**Search for the thickness of a film with (010) faces that sets the ionisation energy of PbO2 (Pbcn)**

The aim is to find the thickness of a film with (010) faces at which PbO2 (Pbcn) has an ionisation energy of 7.310 eV, within 0.003 eV. The ionisation energy is calculated with PBEsol in the unnamed code. Calculations are available only at 5.9, 8.9, 11.9 and 14.8 Å.

At 5.9 Å, the first run yields 7.395 eV. Settings on only one side remain after the first run, at an extreme setting, returned a value that is too high. Running 11.9 Å next gives 7.316 eV. The value moved toward the target without reaching it. A run further on, at 14.8 Å, gives 7.309 eV. This meets the target of 7.310 eV within the tolerance, and no further runs are needed.

All runs from this section are summarized below in chronological order.

```
thickness (Å)  ionisation energy (eV)
5.9                             7.395
11.9                            7.316
14.8                            7.309
```